### Selecting from crystals of space group Cm by band gap

The task is to find, among 8 crystals of space group Cm, one whose band gap is 0.15 eV to within 0.03 eV. Each candidate is calculated in turn with HISS in the unnamed code. Earlier calculations provide the volume per atom for all candidates, listed here.

| candidate | volume per atom (Å³) |
|---|---|
| B2AsP | 12.4 |
| B4As3P | 12.9 |
| AlGa2Cd3Bi3Te3 | 32.9 |
| La3YO6 | 15.6 |
| Zn3In3AsP2Te3 | 27.2 |
| ZnAlCuSe3 | 22.1 |
| ZnInCuSe3 | 23.9 |
| ZnGaCuSe3 | 22.2 |

Earlier results for crystals of space group Cm show that those with a larger volume per atom mostly have a smaller band gap. We use this to guide the choice.

The first candidate is ZnInCuSe3, and its band gap comes out as 1.48 eV. Too high. We therefore choose Zn3In3AsP2Te3, with a larger volume per atom of 27.2 Å³, and obtain 1.59 eV. With Zn3In3AsP2Te3, the result moved away from the target although the volume per atom pointed the other way. We take this into account and go on. To bring the result down, we pick a crystal with a larger volume per atom, namely AlGa2Cd3Bi3Te3 at 32.9 Å³. The calculation gives 0.16 eV. This result agrees with 0.15 eV within the tolerance, and the search ends with this crystal after three runs.